Which of 10 crystals of space group Immm has a longitudinal speed of sound of 6.77 km/s, within 0.20 km/s, is determined by calculating the longitudinal speed of sound for one candidate at a time with PET-OMat-S in UPET. Known values of mean atomic mass for all candidates are given in the following table.

| candidate | mean atomic mass (u) |
|---|---|
| GaIn2As2P | 80.0 |
| Y2ScN3 | 44.1 |
| Hf3V2N5 | 70.7 |
| Ti4NbN5 | 35.4 |
| Zr4NbN5 | 52.8 |
| ScMn2S3 | 41.8 |
| Hf4NbN5 | 87.7 |
| W2MoSi6 | 70.2 |
| Cu3BrCl2 | 56.9 |
| Ni2Mo | 71.1 |

Earlier results for crystals of space group Immm show that those with a higher mean atomic mass mostly have a lower longitudinal speed of sound. For crystals of space group Immm, this is used to guide the choice.

A value of 7.04 km/s is calculated for the first candidate, W2MoSi6.

A higher mean atomic mass is sought because the last value is too high. The candidate Ni2Mo (71.1 u) is taken and gives 6.06 km/s.

With the result too low, Hf3V2N5 is calculated next, as its mean atomic mass of 70.7 u is lower. The value obtained is 6.07 km/s.

From the results so far and the rule guiding the search, a mean atomic mass between 70.2 u and 70.7 u is indicated for the wanted crystal. No untried candidate falls in this range, and the search is ended after three runs. The closest result was obtained for W2MoSi6, with 7.04 km/s.